The task here is to find, among 11 films with (0001) faces, a crystal whose surface energy is 2.85 J/m² within 0.10 J/m². Each candidate is calculated in turn with WC in SIESTA 5.4.2. We begin from the mean nearest-neighbour distance of the candidates, taken from earlier calculations and given in the table that follows.

```
candidate,crystal structure,film,mean nearest-neighbour distance (Å)
Si3N4(0001),P6_3/m,5.9 Å,1.676
Ti2O3(0001),R-3c,6.9 Å,1.914
Fe3Ni2(0001),R-3m,8.1 Å,2.322
Ag3Sn(0001),P6_3/mmc,4.7 Å,2.949
Rh2O3(0001),R-3c,7.0 Å,1.970
CoNi2(0001),P-3m1,12.0 Å,2.425
Pb(0001),hcp,14.6 Å,3.432
In2O3(0001),R-3c,7.3 Å,2.087
GeO2(0001),P3_121,5.6 Å,1.724
Li3Ag(0001),P6_3/mmc,7.0 Å,2.753
Ga2Se3(0001),R-3c,8.8 Å,2.580
```

The search is guided by a trend seen in earlier results for films with (0001) faces, namely that those with a larger mean nearest-neighbour distance mostly have a lower surface energy.

Starting with Ag3Sn(0001), we obtain a surface energy of 0.91 J/m². We are below the target, so a crystal with a smaller mean nearest-neighbour distance comes next. For Ti2O3(0001), with 1.914 Å, the value is 1.95 J/m². The result lies below the target, and we therefore turn to a crystal with a smaller mean nearest-neighbour distance: Si3N4(0001), whose mean nearest-neighbour distance is 1.676 Å. It gives 2.89 J/m². The result agrees with the target within the tolerance, so the search ends with this crystal.